The strain along [001] under uniaxial stress at which Sn (I4_1/amd) reaches a target mean nearest-neighbour distance

At which strain along [001] under uniaxial stress does the mean nearest-neighbour distance of Sn (I4_1/amd) come to 3.0075 Å, within 0.0010 Å? Calculations with PBEsol in VASP are used to answer this. Calculations are available only at the following settings: -1.2, 0, +1.2 and +2.4 %.

A first calculation at 0 % gives 3.0153 Å. Too high so far. To find out which way to move, a second run is made at +2.4 %, and it yields 3.0043 Å.

Drawing a straight line through the last two results gives about +1.7 % for the target. The run is made at +1.2 %, the nearest available setting, and yields 3.0093 Å. Between the adjacent settings +1.2 % and +2.4 % the result passes through the target of 3.0075 Å, but neither value is within the tolerance, so no setting is found. Of the two, +1.2 % comes closest, at 3.0093 Å. By linear interpolation the target corresponds to approximately +1.6 %.